Selecting from crystals of space group Cmmm by maximum zone-centre phonon frequency without LO shift

Among 12 crystals of space group Cmmm, one with a maximum zone-centre phonon frequency without LO shift of 813 cm⁻¹ is sought. The tolerance is 20 cm⁻¹. Candidates are calculated one after another with PBE in the unnamed plane-wave code. The volume per atom of each candidate is known from earlier calculations. The table lists these values.

| candidate | volume per atom (Å³) |
|---|---|
| Pb4SeS3 | 27.8 |
| TaSeO | 16.8 |
| NbRuO4 | 11.5 |
| Si2SnCO8 | 9.3 |
| BaSrHf2O6 | 14.5 |
| BaSrPb2O6 | 15.9 |
| NbWO4 | 11.6 |
| MgZnO2 | 12.8 |
| RuWO4 | 11.1 |
| Ta2O5 | 14.1 |
| NbMn | 14.6 |
| TiSi2SnO8 | 9.8 |

Among crystals of space group Cmmm, a larger volume per atom mostly goes with a lower maximum zone-centre phonon frequency without LO shift. The search uses this to pick candidates.

The search starts with TaSeO. The result is 593 cm⁻¹.

This is below the target. The next crystal is NbWO4, whose volume per atom of 11.6 Å³ is smaller. It gives 658 cm⁻¹.

The target is higher than this. A smaller volume per atom is needed. TiSi2SnO8, with 9.8 Å³, yields 818 cm⁻¹.

This value is close enough to the target. No further crystal is checked.